We are given 12 crystals that contain indium and need one with a Sommerfeld coefficient of 1.56 mJ/(K²·mol of atoms), to within 0.20 mJ/(K²·mol of atoms). Candidates are calculated one by one using PBEsol+DMFT in w2dynamics 1.1.5 on the bands of Quantum ESPRESSO 7.5. All geometries come from an earlier relaxation with PBEsol. The calculations assume a paramagnet at 600 K. The quasiparticle mass enhancement of each candidate is known from earlier calculations and is listed in the table below.

```
candidate,mass enhancement
InCo4Sn2Sb (I4/mmm),1.42
InNi3N (Pm-3m),1.30
In4Ni (I4_1/a),1.08
Sc2InCo (P4/mmm),1.56
InFePb (Ima2),4.46
In2Rh (I4/mcm),1.05
InNi4Sn2Sb (I4/mmm),1.23
Ti3In (Pm-3n),1.29
In2Ni2SnSb (P-4m2),1.12
InNi3 (P6_3/mmc),1.84
In2Co (I4/mcm),1.40
TiIn3C3 (P6_3/mmc),1.18
```

For crystals that contain indium, a larger quasiparticle mass enhancement mostly goes with a larger Sommerfeld coefficient, as earlier results show. We use this to choose.

Starting with InNi4Sn2Sb, the calculation gives a Sommerfeld coefficient of 1.81 mJ/(K²·mol of atoms). To bring the result down, the search picks a crystal with a smaller quasiparticle mass enhancement: TiIn3C3 (1.18). It gives 1.62 mJ/(K²·mol of atoms). That result matches the target of 1.56 mJ/(K²·mol of atoms), and the search stops after two runs.